Screening crystals that contain magnesium by density

The task is to find which of 16 crystals that contain magnesium comes to a density of 6.30 g/cm³, allowing 0.10 g/cm³. The candidates are calculated with HSE06 in VASP 6.6.1, one at a time.

Each candidate's mean atomic mass is known in advance and appears in the table below.

| candidate | structure | mean atomic mass (u) |
|---|---|---|
| MgCdTe2 | P-4m2 | 97.98 |
| Ca2MgO3 | P-3m1 | 25.41 |
| MgSiP2 | I-42d | 28.58 |
| MgGeBi2 | I-42d | 128.72 |
| MgVO2 | C2/m | 26.81 |
| MgTe | R3m | 75.95 |
| MgIn2SnAs4 | I-4 | 84.04 |
| Ba2MgO3 | P-3m1 | 57.83 |
| MgGeSb2 | I-42d | 85.11 |
| KLiMgTe2 | I-4m2 | 65.11 |
| LiMgSb | half-Heusler | 51.00 |
| MgGeSbAs | P-4 | 73.40 |
| MgAs2P2 | P2_1/c | 47.22 |
| MgS | R3m | 28.18 |
| Mg3AsN | Pm-3m | 32.37 |
| MgGa2SiAs4 | I-42m | 61.44 |

The choice of candidates was guided by a trend seen in earlier results for crystals that contain magnesium: those with a higher mean atomic mass mostly have a higher density. The first candidate is MgSiP2, and its density comes out as 2.29 g/cm³. Since the result is below the target, a crystal with a higher mean atomic mass is chosen next. This is MgCdTe2, whose mean atomic mass is 97.98 u, and it gives 4.72 g/cm³. The result lies below the target, so MgGeBi2 is tried next, as its mean atomic mass is higher (128.72 u). It gives 6.25 g/cm³. With this value inside the tolerance, this crystal is the one that was looked for.